Out of 11 crystals of space group P-43m, we look for a crystal whose mean nearest-neighbour distance comes to 1.717 Å, allowing 0.030 Å. Its mean nearest-neighbour distance is computed candidate by candidate with rSCAN in VASP. The following table gives the known mean atomic mass of each candidate.

```
candidate    mean atomic mass (u)
AlB3N4                      14.43
Ga4SbAs3                    78.18
Al4SbAs3                    56.81
Al3GaP4                     34.32
Al4Sb3As                    68.52
Ta4Fe4BiSb3                126.79
Ga3AlAs4                    66.98
GaIn3N4                     58.78
In4SbAs3                   100.73
Ti4PdPt3Si4                 82.96
LiAlF4                      18.32
```

For crystals of space group P-43m, earlier results suggest that the mean atomic mass and the mean nearest-neighbour distance tend to rise together: a higher mean atomic mass mostly comes with a larger mean nearest-neighbour distance. This guides the choice of candidates.

The first candidate is Al4Sb3As, and its mean nearest-neighbour distance comes out as 2.571 Å. Since the value lies above the target, we turn to a crystal with a lower mean atomic mass, namely AlB3N4 with 14.43 u, and obtain 1.636 Å. The linear estimate based on the two most recent results is a mean atomic mass of about 19.12 u. LiAlF4 comes closest among the remaining crystals, at 18.32 u, and gives 1.714 Å. With that, the search is over, since this crystal matches the target within the tolerance after three runs.